## Controlling the band gap of LuAlGa2S6 (R3) with the biaxial strain in the (0001) plane: a worked exercise

The band gap of LuAlGa2S6 (R3) depends on the biaxial strain in the (0001) plane. We look for the biaxial strain in the (0001) plane at which it equals 1.468 eV, within 0.020 eV. All runs use r2SCAN in VASP. Before these calculations, all structures had been relaxed with PBEsol. Runs are possible only at the settings 0, +1.5, +3 and +4.5 %.

Step 1: run at 0 %. The value is 1.719 eV.
The first setting lies at the end of the range. Its value is too high. So the search continues on the one side that is left, with +3 %. This gives 1.482 eV.
That completes the search. The answer is +3 %, with a value of 1.482 eV, after two runs.